Picking one of the crystals that contain phosphorus by its effective hole mass

Here we search among crystals. There are 12 crystals that contain phosphorus to choose from. We want an effective hole mass of 0.244 mₑ (within 0.020 mₑ). Each calculation uses VASP 6.6.1 with HSE06 and covers one candidate. Each candidate's band gap is known from earlier calculations. The table lists them.

| candidate | structure | band gap (eV) |
|---|---|---|
| CdSiP2 | I-42d | 2.04 |
| Al2Ga2Sb3P | Cmm2 | 0.83 |
| RbMg4As2P | P4/mmm | 1.91 |
| Al3Ga3Sb2As3P | Cm | 1.54 |
| BP | wurtzite | 1.67 |
| CdP2 | Pna2_1 | 2.13 |
| GaAlP2 | P3m1 | 2.34 |
| Ca2SiSnP4 | I-4 | 2.14 |
| Al5Ga3As4P4 | Cm | 1.14 |
| ZnSiAsP | I2_12_12_1 | 1.87 |
| Al4Sb2AsP | Cm | 1.50 |
| Cd2SnPbP4 | I-4 | 0.64 |

For crystals that contain phosphorus, past results show a trend. When the band gap is larger, the effective hole mass is mostly larger as well. We let this guide the search.

1. Our first calculation is for GaAlP2. It gives 0.348 mₑ.
2. Since the value exceeds the target, the next candidate should have a smaller band gap. This is CdSiP2, at 2.04 eV, which yields 0.302 mₑ.
3. A linear estimate from the last two results points to a band gap near 1.66 eV. The closest remaining candidate is BP, with 1.67 eV. Its result is 0.339 mₑ.
4. With BP, we got further from the target, not closer. The rule of thumb failed here. Other factors matter besides the band gap. The search continues. Since the value exceeds the target, the next candidate should have a smaller band gap. This is Al4Sb2AsP, at 1.50 eV, which yields 0.250 mₑ.

That is our crystal. In total we made four runs.